The question addressed is which biaxial strain in the (001) plane brings the volume per atom of HfMo2O8 (C2/c) to 12.70 Å³, within 0.03 Å³. Answers are obtained from PBEsol calculations carried out in VASP. Within this study, a crystal can be evaluated at -2, -1, 0, +1 and +2 % only.

The search begins at -2 %, where the result is 12.38 Å³. So far the value is too low. It is known that stretching a crystal usually gives it more volume. The search therefore moves to -1 %, and the result is 12.54 Å³.

A linear estimate from the last two runs places the target near 0.0 %. The closest setting available is 0 %, which yields 12.70 Å³. With this result inside the tolerance, the search is complete after three runs.

The complete set of runs, arranged in the order in which they were made, is given in the table below.

| strain (%) | volume per atom (Å³) |
|---|---|
| -2 | 12.38 |
| -1 | 12.54 |
| 0 | 12.70 |